Runs with r2SCAN+D3(BJ) in GPAW 26.7.0 determine at which share of S replaced by Se the density of Na3BS3 (C2/c) comes to 2.1 g/cm³, within 0.1 g/cm³. Calculations can be run at 0, 33.3, 66.7, 83.3 and 100 % only.

First run at 83.3 %: 3.1 g/cm³. The result lies above the target, and a single run gives no direction. The run at 66.7 % gives 2.9 g/cm³. A straight line through the last two runs reaches the target at about 0 %. The nearest available setting, 0 %, gives 2.1 g/cm³. That is close enough to the target, so the search stops here.

The table below gives every run in order of execution.

\begin{tabular}{lr}
\hline
share replaced (\%) & density (g/cm³) \\
\hline
83.3 & 3.1 \\
66.7 & 2.9 \\
0 & 2.1 \\
\hline
\end{tabular}